**ZrHfO4 (P-4m2): strain along [001] under uniaxial stress required for a given effective electron mass**

Question: at which strain along [001] under uniaxial stress does the effective electron mass of ZrHfO4 (P-4m2) reach 0.911 mₑ, within 0.005 mₑ? Answered by calculations with PBE in VASP 6.6.1. Given: calculations can be carried out at 0, +1, +2 and +3 % and at no intermediate or further setting.

The first run is at 0 % and gives 0.882 mₑ. Since the first run already sat at an end of the range and came out too low, every remaining candidate lies on one side of it. Next: +1 %. Result: 0.910 mₑ. That meets the target of 0.911 mₑ within the tolerance, so no further run is needed.